Target: density of 10.959 g/cm³ ± 0.300 g/cm³ among 13 crystals of two elements. Candidates are calculated one by one with PET-OMAD-S in UPET 0.3.1.

Each candidate's mean atomic mass is known in advance, as follows:

```
candidate     structure  mean atomic mass (u)
GeSe           wurtzite                 75.80
Sb4N5              I4/m                 61.90
Nb7V               P2/m                 87.66
Cd7Pt3            Im-3m                137.21
CaPb3        Cu3Au type                165.42
TiZn2          P6_3/mmc                 59.54
Si5Ge3            P-4m2                 44.79
Ti2O          CdI2 type                 37.24
Pd3Sn        Cu3Au type                109.49
Si9Ge             I-4m2                 32.54
In2Pt      antifluorite                141.57
PtGe        zinc blende                133.86
NbNi3            I4/mmm                 67.25
```

For crystals of two elements, earlier results link mean atomic mass and density: where the mean atomic mass is higher, the density is mostly higher as well. This sets the order of the search. Starting with Nb7V: 8.557 g/cm³. To bring the value up, PtGe is chosen for its higher mean atomic mass (133.86 u). Result: 10.456 g/cm³. Linear estimate: target near mean atomic mass 146.10 u. In2Pt, at 141.57 u, is closest among those left and gives 10.892 g/cm³. The result is close enough to 10.959 g/cm³, and the search ends with this crystal.